**Tuning the minimum optical phonon frequency of CdSe (wurtzite) through the pressure**

At which pressure does the minimum optical phonon frequency of CdSe (wurtzite) come to 24.6 cm⁻¹, within 0.6 cm⁻¹? This is determined here by calculations with PBEsol, carried out in VASP 6.6.1. Runs can be performed at 0, 2, 4 and 6 GPa, and at no settings in between.

At 0 GPa, the first calculation gives a value of 29.8 cm⁻¹.

The opening run sat at one end of the available settings, and the value it produced was too high. The remaining candidates all lie on one side, so 4 GPa comes next. Its result is 22.6 cm⁻¹.

A linear estimate from the last two results places the target near 2.9 GPa, so the next run is at 2 GPa, the closest available setting. It yields 24.7 cm⁻¹.

Since this falls within the tolerance, the search is finished.